## Search over share of Al replaced by Ga for a given density in Al2SbAs (P-4m2)

This section looks for the share of Al replaced by Ga at which the density of Al2SbAs (P-4m2) is 4.24 g/cm³, within 0.07 g/cm³. All runs use PBE in VASP. The accessible settings are limited to 0, 25, 50, 75 and 100 %, and no intermediate values can be run.

The search starts at 100 %, which gives 5.20 g/cm³. With the first run at the end of the available range and its result too high, all remaining candidates lie on one side. 50 % is tried next and gives 4.55 g/cm³.

A straight line through the last two runs reaches the target at about 26 %. The nearest available setting is 25 %, which gives 4.22 g/cm³. This meets the target of 4.24 g/cm³ within the tolerance, and no further runs are needed after three runs.

All runs described above are listed below in the order in which they were made.

| share replaced (%) | density (g/cm³) |
|---|---|
| 100 | 5.20 |
| 50 | 4.55 |
| 25 | 4.22 |